### Screening crystals that contain arsenic for a target mean nearest-neighbour distance

Which of 11 crystals that contain arsenic reaches a mean nearest-neighbour distance of 2.7520 Å, within 0.0300 Å? To answer this, I computed the mean nearest-neighbour distance of one candidate at a time with PBEsol in VASP 6.6.1. The mean atomic mass of each candidate is already known and is listed in the table below.

\begin{tabular}{lr}
\hline
candidate & mean atomic mass (u) \\
\hline
Na2SnAsCO7 (P2\_1/m) & 30 \\
Al2Ga2AsP3 (Cm) & 45 \\
AlGaIn2As2N2 (Pc) & 63 \\
Nb6AsP5 (Imm2) & 66 \\
B6As2PN3 (Cm) & 24 \\
CaAuAs (P6\_3mc) & 104 \\
V4AsPC2 (P-6m2) & 42 \\
Al5Ga2InAs6P2 (Pm) & 56 \\
Ga3SbAsP (Cm) & 73 \\
Ga3In2As5 (R3m) & 81 \\
Al4AsPN2 (Pm) & 30 \\
\hline
\end{tabular}

I chose candidates using a trend seen in earlier results for crystals that contain arsenic: those with a higher mean atomic mass mostly also have a larger mean nearest-neighbour distance.

The first candidate was Al4AsPN2, for which I obtained a mean nearest-neighbour distance of 2.0352 Å. The result lies below the target, which calls for a higher mean atomic mass. I took Ga3In2As5, at 81 u, and its calculation gave 2.4966 Å. With the result too low, I selected CaAuAs, which has a higher mean atomic mass of 104 u. It yielded 2.7354 Å. The crystal thus meets the criterion, and the search was complete after three runs.